### Target shear modulus in crystals that contain titanium

We calculate the shear modulus of 13 crystals that contain titanium one after the other with PET-OMat-S in UPET 0.3.1, until a value lies within 4 GPa of 109 GPa.

Earlier calculations give the formation energy of each candidate, listed below.

```
candidate   structure  formation energy (eV/atom)
Zr2HfTiN4        P2/m                       -1.78
Ti2VPt        Heusler                       -0.51
Ti3IrSi4           Pm                       -0.63
Ti2TaCrC2    P6_3/mmc                       -0.48
TiTaC             R3m                       -0.61
TiNi3      Cu3Au type                       -0.47
ZrTiVN3          P3m1                       -1.49
HfTiSbP        P6_3mc                       -0.94
Ti3CdN          Pm-3m                       -0.84
HfTi6C7          R-3m                       -0.86
TiNb3N2          Imm2                       -0.94
Ti3Mo2N5         R-3m                       -1.15
Ti5Nb2N7         C2/m                       -1.54
```

Earlier results show a trend for crystals that contain titanium. Those whose formation energy is higher mostly have a lower shear modulus, and this guides the selection. For TiNb3N2, the first candidate, the shear modulus comes out at 63 GPa. Too low. Next is ZrTiVN3, whose formation energy is lower at -1.49 eV/atom. Result: 127 GPa. The result exceeds the target. Moving to a higher formation energy, we take Ti3Mo2N5 (-1.15 eV/atom), which gives 112 GPa. This is the crystal the search was looking for.